Finding a crystal with a given minimum direct gap among crystals of three elements

The task is to find, among 13 crystals of three elements, one with a minimum direct gap of 1.4 eV to within 0.1 eV. I run TASK in GPAW for one candidate after another. I took the structures from an earlier relaxation with rev-vdW-DF2.

The mean atomic mass of all candidates is known beforehand. It is given in the following table.

| candidate | structure | mean atomic mass (u) |
|---|---|---|
| MgPbSe2 | P3m1 | 97 |
| SnPSe3 | C2/m | 77 |
| GeSnO2 | Cm | 56 |
| WMoS4 | P-6m2 | 68 |
| Al2PN | P-6m2 | 25 |
| PbSnS2 | Cm | 98 |
| BaSnO2 | P4mm | 72 |
| MgSnS2 | P4mm | 52 |
| Ge2As2Te5 | P-3m1 | 104 |
| WMo3Se8 | P-6m2 | 92 |
| Ge2SeS | R-3m | 64 |
| WMoTe4 | C2/m | 132 |
| Sn2SeS | P2_1/m | 87 |

Earlier results for crystals of three elements show that those with a higher mean atomic mass mostly have a smaller value of minimum direct gap. I use this to choose the next candidate.

For MgSnS2, the first candidate, the minimum direct gap comes out as 2.0 eV. The result is above the target. Next is BaSnO2, with a higher mean atomic mass of 72 u, which gives 1.7 eV. Linear estimate from the last two runs: a mean atomic mass of about 92 u. Of those left, WMo3Se8 (92 u) is nearest and gives 1.4 eV. With this crystal the search is complete after three runs.